## Choosing among crystals of space group R3m to match a set minimum direct gap

We want to find, among 8 crystals of space group R3m, one with a minimum direct gap of 0.95 eV, give or take 0.08 eV. Candidates are calculated one after another with r2SCAN+D4 in VASP. The geometries used here come from an earlier relaxation with r2SCAN. For every candidate, the mean atomic mass is known in advance and is listed below.

| candidate | mean atomic mass (u) |
|---|---|
| MgZnO2 | 30.4 |
| Al2SbAs | 62.7 |
| B2SbAs | 54.6 |
| MgZnS2 | 38.5 |
| Al7Sb3As4 | 61.0 |
| InGaZnO4 | 44.8 |
| MgZnSe2 | 61.9 |
| KBrO3 | 33.4 |

In earlier work on crystals of space group R3m, the minimum direct gap has generally been smaller where the mean atomic mass is higher, so we pick candidates with that in mind.

We start with B2SbAs, which gives 1.56 eV. The result is too high. Choosing a higher mean atomic mass, we take MgZnSe2, whose mean atomic mass is 61.9 u, and get 2.24 eV. With MgZnSe2, the result moves further from the target rather than closer, so the mean atomic mass alone cannot guide the search. We keep going. Since the value is too high, a crystal with a higher mean atomic mass comes next. That is Al2SbAs, at 62.7 u, and it yields 0.89 eV. This is the crystal we were looking for, so the search ends here.